Screening crystals that contain hafnium for a target value of the shear modulus

Among 14 crystals that contain hafnium, one is sought whose shear modulus equals 82.23 GPa within 4.00 GPa. The candidates are calculated one after the other with PET-OMat-S in UPET 0.3.1.

Earlier calculations provide the formation energy for every candidate, as shown below.

\begin{tabular}{lrr}
\hline
candidate & structure & formation energy (eV/atom) \\
\hline
ZrHf2TaN4 & Cmmm & -1.597 \\
Hf2CrWN2 & P4mm & -1.144 \\
HfCrN2 & P-6 & -0.922 \\
Hf8Al4CN3 & P-3m1 & -1.012 \\
Zr6HfVN8 & P2/m & -1.697 \\
HfSi5Ge2C4 & Pmm2 & 0.127 \\
HfNbSi4 & Amm2 & -0.483 \\
ZrHf4N5 & Immm & -1.810 \\
HfAlB4 & Pmmm & -0.446 \\
HfTiN2 & P4/mmm & -1.775 \\
LaZrHf2 & Pmm2 & 0.205 \\
HfGeN2 & C2/m & -0.649 \\
Hf2TaWN2 & P4mm & -0.484 \\
Zr2Hf2N3 & R3m & -1.566 \\
\hline
\end{tabular}

The choice is guided by earlier results for crystals that contain hafnium: where the formation energy is higher, the shear modulus mostly takes a smaller value. The search begins with Hf8Al4CN3. Its shear modulus is calculated to be 94.44 GPa. The value is too high. Taking HfCrN2 next, whose formation energy is −0.922 eV/atom and thus higher, gives 104.79 GPa. For HfCrN2, the result moved in the wrong direction, which shows that the formation energy is not the sole guide. The search is continued. To lower the result, the search moves to a higher formation energy: HfNbSi4, with −0.483 eV/atom, gives 83.40 GPa. As this agrees with the target value of 82.23 GPa within the tolerance, this crystal is the one sought.